Screening crystals that contain tin by maximum zone-centre phonon frequency without LO shift

Which of the 9 crystals that contain tin reaches a maximum zone-centre phonon frequency without LO shift of 236.6 cm⁻¹, within 20.0 cm⁻¹, follows from calculations with PET-OMAD-S in UPET, run for one candidate at a time. The table below lists the bulk modulus for each candidate, taken from earlier calculations.

```
candidate,bulk modulus (GPa)
Sn4Se3S5 (R3m),38.1
Ge2SnPb (R3m),44.2
Zn4SiSn3As8 (C2),59.0
Cd3Sn3B2C2 (P-6m2),86.8
TiSnN2 (R-3m),162.2
ZnSnSeC (I2_12_12_1),82.8
CdSnTeSe (P3m1),32.7
SnSiO4 (I4_1/amd),202.2
Si9Sn (R3m),79.6
```

The search relies on a trend from earlier results for crystals that contain tin: where the bulk modulus is higher, the maximum zone-centre phonon frequency without LO shift is mostly higher as well. A calculation for CdSnTeSe, the first candidate, gives a maximum zone-centre phonon frequency without LO shift of 147.6 cm⁻¹. The value is too low, so Zn4SiSn3As8, with a higher bulk modulus of 59.0 GPa, comes next and gives 371.4 cm⁻¹. A linear estimate from the last two results places the target near a bulk modulus of 43.2 GPa. The closest candidate left is Ge2SnPb, at 44.2 GPa, which yields 213.3 cm⁻¹. After three runs, the search stops with no crystal found. The results and the guiding rule give the wanted crystal a bulk modulus between 44.2 GPa and 59.0 GPa, yet none of the untried candidates lies there. Ge2SnPb comes closest, with 213.3 cm⁻¹.